Locating the strain along [100] under uniaxial stress at which W2Mo (Fmmm) attains a given uniaxial stress

For W2Mo (Fmmm), the question is which strain along [100] under uniaxial stress brings the uniaxial stress to -12.366 GPa, within 1.000 GPa. This is answered by calculations with PBE in CP2K. Runs are limited to -3, -1.5, +1.5 and +3 %, and no intermediate settings are available.

At -1.5 %, the starting point, the result is -6.171 GPa. So far the value is too high. It is known that more stretching needs more tensile stress. The search therefore moves to -3 %, which gives -12.752 GPa. At -3 % we obtain -12.752 GPa, which meets the target. In total, two runs were needed.